**MoTeSe (P-3m1): finding the number of layers that gives the wanted band gap**

This page records a search for the number of layers that brings the band gap of MoTeSe (P-3m1) to 0.88 eV (tolerance 0.01 eV), using HSE06@PBE in GPAW 26.7.0. Before these calculations, the structures had been relaxed with PBE+D3(BJ). Runs are possible at 1, 2, 3 and 4 layers and at no other settings.

I began with 4 layers and got 0.86 eV. The next run uses 2 layers and gives 1.04 eV. I chose it because the first run, made at the extreme setting, gave a result that was too low, so only settings on one side were left.

The results at 2 layers and 4 layers fall on either side of the target. A run at 3 layers gives 0.89 eV. This lies within the tolerance, which ends the search after three runs.